Aim: find the biaxial strain in the (0001) plane at which CsHgAs3O6 (R3) has a minimum direct gap of 1.630 eV, within 0.010 eV. Calculations with PBEsol in CP2K. All structures had been relaxed with r2SCAN prior to the calculations. The calculations can be done at -1, 0, +1 and +2 % and at no other settings.

The first calculation, at 0 %, yields 1.770 eV.
With the value too high and only one run so far, the next run is at -1 %. It gives 1.841 eV.
From a linear estimate through the last two points, the target lies at about +2.0 %. The nearest setting available is +2 %, which gives 1.626 eV.
The target was 1.630 eV, and this result is within tolerance. Done.